Which biaxial strain in the (110) plane gives Si (diamond) a volume per atom of 20.099 Å³? A deviation of up to 0.040 Å³ is accepted. The volume per atom is calculated with Stillinger-Weber in LAMMPS. The choice of setting is limited to 0, +0.75, +1.5 and +2.25 %.

At 0 %, the result is 20.023 Å³. The value so far is too low. Since stretching a crystal usually gives it more volume, the next setting is +1.5 %. It gives 20.391 Å³.

The target is crossed somewhere between 0 % and +1.5 %. A run at +0.75 % gives 20.205 Å³. 0 % and +0.75 % are neighbours, and the target of 20.099 Å³ falls between their results. Neither is close enough. The better of the two is 0 %, at 20.023 Å³. Between them, a straight line crosses 20.099 Å³ at about +0.31 %.